Which strain along [100] under uniaxial stress gives SiO2 (rutile) a minimum direct gap of 7.449 eV, within 0.010 eV, is the question here, and calculations with B1WC in VASP settle it. We take the geometries from an earlier relaxation with r2SCAN. We restrict the runs to -3, -2, -1 and 0 %, and no intermediate settings are computed.

We begin at 0 % and obtain 7.318 eV.

Because the opening run already sits at the end of the range and falls short of the target, the search can only continue in one direction. The next run uses -2 % and yields 7.452 eV. The value now falls within the tolerance, which ends the search after two runs.